At which biaxial strain in the (0001) plane does the maximum zone-centre phonon frequency without LO shift of Ga2TeSe (P6_3mc) reach 285.72 cm⁻¹, within 0.60 cm⁻¹? We answer this with rev-vdW-DF2 calculations in VASP. The choice of settings is limited to -1.6, -0.8, 0, +0.8 and +1.6 %.

We start at 0 % and obtain 282.96 cm⁻¹. Since the value is too low and the direction is unknown, we try +1.6 %. This gives 276.79 cm⁻¹. The linear estimate from the last two runs is about -0.72 %. We use the closest setting, -0.8 %, and get 285.43 cm⁻¹. This falls within the tolerance. The search is complete after three runs.